The question addressed was at what biaxial strain in the (0001) plane the in-plane stress of SiO2 (P3_221) would be -0.9 GPa, with a tolerance of 0.2 GPa. It was answered by a series of PBEsol calculations in VASP. The calculations were restricted to -2, -1, +1 and +2 %, and no other settings were available.

Starting at -2 %, the calculation gave a value of -1.7 GPa.

The current value was too low, and because more stretching needs more tensile stress, the search turned to the side this implied. At +1 % the result was 0.7 GPa.

A straight line through the last two results reached the target at about -1.0 %. The nearest available setting was -1 %, which gave -0.8 GPa.

This value satisfied the tolerance set for the target, and the search finished after three runs in total.

The table below lists each of these runs in the order in which it was performed.

\begin{tabular}{lr}
\hline
strain (\%) & in-plane stress (GPa) \\
\hline
-2 & -1.7 \\
1 & 0.7 \\
-1 & -0.8 \\
\hline
\end{tabular}